### Search for the biaxial strain in the (11-20) plane that yields a specified mean nearest-neighbour distance in AlCuSeS (R3m)

The question addressed here is which biaxial strain in the (11-20) plane yields a mean nearest-neighbour distance of 2.255 Å for AlCuSeS (R3m), within 0.001 Å. It is answered by PET-MAD-S 1.6 calculations in UPET. The settings accessible to the calculations are restricted to -2.25, -1.5, -0.75 and 0 %.

A first run at 0 % gives 2.266 Å.

The last value was found to be too high. This points to the side of -1.5 %, because stretching a crystal usually moves its atoms apart, and a value of 2.255 Å was obtained with that setting. This result meets the target within the tolerance. The search was accordingly concluded, two runs having been made in all.